Finding a crystal with a chosen band gap among crystals that contain gallium

Here we search 11 crystals that contain gallium for a band gap of 2.787 eV within 0.100 eV. We run revPBE calculations in Quantum ESPRESSO, one candidate after the other. Before these calculations, the structures had been relaxed with PBEsol, which is not the method used for the values here. To guide the search we use the mean atomic mass, already known for each candidate and listed below.

| candidate | structure | mean atomic mass (u) |
|---|---|---|
| GaP | wurtzite | 50.3 |
| Sc2GaN3 | Immm | 33.6 |
| Al2GaB2N5 | R3m | 21.5 |
| GaCuO2 | P6_3/mmc | 41.3 |
| Sc5GaN6 | P-6m2 | 31.5 |
| CsGaTc2O6 | P4/mmm | 49.3 |
| Ga4AsN3 | P-43m | 49.5 |
| Y2Sc4GaInN8 | Pm | 40.9 |
| Ga3InO6 | R3 | 42.0 |
| GaInN2 | P3m1 | 53.1 |
| ScGaO3 | C2/m | 32.5 |

Earlier results for crystals that contain gallium show that those with a higher mean atomic mass mostly have a smaller band gap. We use this to guide the choice. We begin with Y2Sc4GaInN8, which gives 0.705 eV. Too low. We therefore choose Al2GaB2N5, with a lower mean atomic mass of 21.5 u, and obtain 2.762 eV. This crystal meets the target of 2.787 eV within the tolerance, so it is the one we were looking for. The search took two runs.